**Crystals that contain antimony screened for a target maximum zone-centre phonon frequency without LO shift**

From a set of 12 crystals that contain antimony, a crystal with a maximum zone-centre phonon frequency without LO shift of 739.39 cm⁻¹ (tolerance 20.00 cm⁻¹) is sought. The calculations are carried out with r2SCAN in the unnamed plane-wave code, for one candidate at a time. For each candidate, the volume per atom is available from earlier work and appears in the table below.

| candidate | structure | volume per atom (Å³) |
|---|---|---|
| AlIn2SbAs2 | Cm | 28.5 |
| Ga5SbAs4 | Imm2 | 23.9 |
| AuPdSnSb | P3m1 | 21.8 |
| ScPb2SbO6 | Amm2 | 13.5 |
| GaIn6Sb7 | R3m | 34.3 |
| Al2In3SbAs4 | Cm | 27.4 |
| InSb | Pa-3 | 32.1 |
| Ba2LaSbO6 | Fm-3m | 16.3 |
| Li2MgSb | P4/mmm | 19.5 |
| In3Sb2As | Imm2 | 32.9 |
| La2Al2InSb | Imm2 | 27.2 |
| SrCuSb | P6_3/mmc | 26.1 |

Among crystals that contain antimony, earlier results indicate that a larger volume per atom mostly goes with a lower maximum zone-centre phonon frequency without LO shift. The choice of candidates follows this trend.

The first candidate is In3Sb2As, whose maximum zone-centre phonon frequency without LO shift comes out as 209.08 cm⁻¹. With the value too low, Ba2LaSbO6 is chosen next for its smaller volume per atom of 16.3 Å³. The calculation returns 750.34 cm⁻¹. Ba2LaSbO6 meets the target, with 750.34 cm⁻¹, after two runs.